A worked example: strain along [100] under uniaxial stress and the density of Ni8W (I4/mmm)

Here we search for one setting. What strain along [100] under uniaxial stress brings the density of Ni8W (I4/mmm) to 11.154 g/cm³? We accept any result within 0.010 g/cm³. The runs use the unnamed code with HSE06. Runs are possible at -2.4, -1.2, 0, +1.2 and +2.4 %, and at no other setting.

Our starting point is -1.2 %. There the value is 11.094 g/cm³. So far the value is too low. Since stretching a crystal usually lowers its density, the search moves to -2.4 %. That run gives 11.149 g/cm³. That is within the tolerance, so the search ends.